# Dependence of the band gap of SrSnBr4 (P4/nmm) on pressure

We sought the pressure at which the band gap of SrSnBr4 (P4/nmm) reaches 2.205 eV within 0.010 eV, using rVV10 calculations in the unnamed code. Calculations are available only at the following settings: 0, 1, 2, 3 and 4 GPa.

An initial calculation at 0 GPa yields 2.294 eV. The first run used the extreme setting and returned a value that was too high. This left settings on a single side of it, of which 2 GPa was tried next. The result was 2.140 eV. From a linear estimate based on the last two runs, the target should be reached near 1.2 GPa. The run at 1 GPa, the nearest available setting, gives 2.212 eV. This agrees with the target of 2.205 eV within the tolerance, and the search ends after three runs.